# Screening crystals of space group C2/m for a target Young's modulus

Among 12 crystals of space group C2/m, we look for one whose Young's modulus lies within 10.0 GPa of 306.4 GPa. The calculations use MACE at the MACE-MPA-0 level, one candidate at a time.

For reference, the table below lists the volume per atom of every candidate, taken from earlier calculations.

```
candidate    volume per atom (Å³)
AlGa4N5                     9.451
Ge3PbTe2Se2                26.858
TlCu7O4                    14.915
V2NiS4                     14.834
Lu2ScAlO6                  11.287
GdGa3O6                    12.854
CdCu2SnO4                  14.747
HfTi2Nb3C6                 11.200
Pd2RhIr                    14.684
YAl4N5                     10.270
Co7Cu                      11.047
Sr3Pt2O7                   14.040
```

For crystals of space group C2/m, earlier calculations indicate that a lower Young's modulus mostly accompanies a larger volume per atom. The candidates are ranked accordingly.

First, TlCu7O4 is calculated, giving 22.8 GPa. Since the value is too low, AlGa4N5 is tried next because of its smaller volume per atom of 9.451 Å³. Its result is 306.3 GPa. This crystal meets the target of 306.4 GPa, which concludes the search after two runs.